Selection by band gap within a set of crystals of space group Cm

We look for a crystal among 10 crystals of space group Cm whose band gap is 1.182 eV, to within 0.060 eV. Each candidate is calculated in turn, using PW91 in GPAW. Before these calculations, all structures had been relaxed with PBEsol.

Below, the candidates are listed with their known mean atomic mass.

| candidate | mean atomic mass (u) |
|---|---|
| GaInAsP | 73 |
| ZrHfW2N4O4 | 63 |
| Zn3Al2GaIn3O12 | 41 |
| YSc2In3N6 | 51 |
| In6Sb2AsP3 | 92 |
| YSc2Al3N6 | 29 |
| Ga5InAs6 | 76 |
| Al5As3P2 | 42 |
| AlGa2In2As5 | 77 |
| GaIn4Sb3P2 | 96 |

Within crystals of space group Cm, the mean atomic masses and band gaps from earlier results mostly move in opposite directions. A higher mean atomic mass thus points to a smaller band gap. This guides which candidate is tried next.

We start with GaIn4Sb3P2. The calculation gives 0.000 eV.

The result falls short of the target. So we choose YSc2In3N6, whose mean atomic mass is lower at 51 u. Its result is 1.140 eV.

This matches the target of 1.182 eV within the tolerance. It is the crystal that was sought.